This search looks for the share of Sn replaced by Sb that brings the lattice parameter a of IrSn2 (fluorite) to 6.337 Å, to within 0.001 Å, using PBEsol in GPAW 26.7.0. Runs are available at 0, 6.25, 12.5 and 25 % and at no other settings.

The first run, at 12.5 %, gives 6.344 Å. That is too high, but a single run does not reveal which way to go, so a second run follows at 25 %. It gives 6.348 Å.

The result moved the wrong way, and a run on the other side at 6.25 % gives 6.341 Å. The last step went the right way but not far enough, so the next run goes further, to 0 %. It gives 6.337 Å. This is within the tolerance of the target value, so no further runs are needed.